The question is which number of layers brings the band gap of BN (Fmm2) to 3.744 eV, within 0.050 eV. Calculations with LDA in CP2K answer it. The available settings are limited to 1, 2, 3 and 4 layers.

At 1 layer the result is 4.598 eV. Run one sat at the edge of the available settings and came out too high. With one side left to search, 2 layers is next. Result: 4.026 eV. Right direction, too short a step. The next run, at 4 layers, gives 3.604 eV. The target lies between the results at 2 layers and 4 layers. Next run at 3 layers, between the two: 3.758 eV. This is within tolerance. The search ends.